Finding a crystal with the wanted density among crystals with the antifluorite structure

Among 11 crystals with the antifluorite structure, we want one whose density comes to 10.72 g/cm³, within 0.30 g/cm³. Calculations run one candidate at a time with WC in Quantum ESPRESSO.

For every candidate, the mean atomic mass is known in advance. Here they are:

```
candidate  mean atomic mass (u)
Al2Pt                        83
Li2Se                        31
Ga2Au                       112
Rb2Se                        83
Al2Co                        38
Rb2S                         68
Mg2Si                        26
Rb2Te                       100
Li2S                         15
Ga2Pt                       112
In2Pt                       142
```

To pick the next candidate, it helps that in earlier results for crystals with the antifluorite structure, those with a higher mean atomic mass mostly had a higher density.

1. To start, we calculate Al2Pt and get 8.05 g/cm³.
2. That is too low, so a crystal with a higher mean atomic mass is next: Ga2Au, whose mean atomic mass is 112 u. It gives 9.87 g/cm³.
3. Below the target. In2Pt has a higher mean atomic mass, 142 u, and gives 10.82 g/cm³.

That fits the target of 10.72 g/cm³, so this crystal is the answer.